Calculations with SevenNet-0 in SevenNet 0.13.0 are used to find the pressure at which NaZn2TlF6 (Pmm2) has a lattice parameter c of 4.148 Å, within 0.007 Å. Runs are restricted to 0, 2.5, 5 and 7.5 GPa.

A value of 4.014 Å results from the initial run at 7.5 GPa. The value obtained so far is too low. Since pressure usually shortens the lattice parameters, 2.5 GPa was run next, and 4.097 Å was obtained.

From a straight line through the two most recent results, the target is expected near -0.6 GPa. At 0 GPa, the closest available setting, 4.147 Å is obtained. The result is close enough to 4.148 Å, so the search is ended. In total, three runs were made.

All runs are reported below in the sequence in which they were performed.

| pressure (GPa) | c (Å) |
|---|---|
| 7.5 | 4.014 |
| 2.5 | 4.097 |
| 0 | 4.147 |